### The biaxial strain in the (001) plane that gives CoH2SeO5 (C2/c) a chosen volume per atom

This search looks for the biaxial strain in the (001) plane that brings the volume per atom of CoH2SeO5 (C2/c) to 10.98 Å³. A deviation of up to 0.02 Å³ is accepted. All runs use PBE in VASP. Runs were possible only at the settings -3, -2, -1 and 0 %.

We begin at 0 %. The result is 11.13 Å³.

The result so far is too high. It is known that stretching a crystal usually gives it more volume. The next run therefore uses -1 %. It gives 10.98 Å³.

This value meets the target of 10.98 Å³ within the tolerance. The search is complete.